We want the lattice parameter b of ScAlGaInO6 (Cm) to be 3.193 Å, give or take 0.002 Å. The setting we change is the pressure. Each run is a PBE calculation in VASP 6.6.1. Keep the available settings in mind. They are 0, 2.5, 5 and 7.5 GPa, and nothing in between.

We start at 0 GPa. The result is 3.225 Å.

The last value was too high. Since pressure usually shortens the lattice parameters, the right move is toward 5 GPa. The result there is 3.194 Å. That falls within the tolerance. We are done after two runs.